Finding the share of Ti replaced by Zr that gives MgTi2O5 (Cmcm) a target lattice parameter c

At which share of Ti replaced by Zr does the lattice parameter c of MgTi2O5 (Cmcm) reach 10.219 Å, within 0.030 Å? We answer this with PBEsol calculations in the unnamed plane-wave code. Keep in mind that runs are possible only at 0, 25, 50, 75 and 100 %.

The first run, at 50 %, gives 10.170 Å.

Too low. With only one point we do not yet know which way to move, so we run at 75 % and get 10.305 Å. The target of 10.219 Å falls between the results for 50 % and 75 %, but both miss it by more than the tolerance. Of the two, 50 % is closer, giving 10.170 Å. Interpolating linearly between them, we would reach 10.219 Å at about 59 %.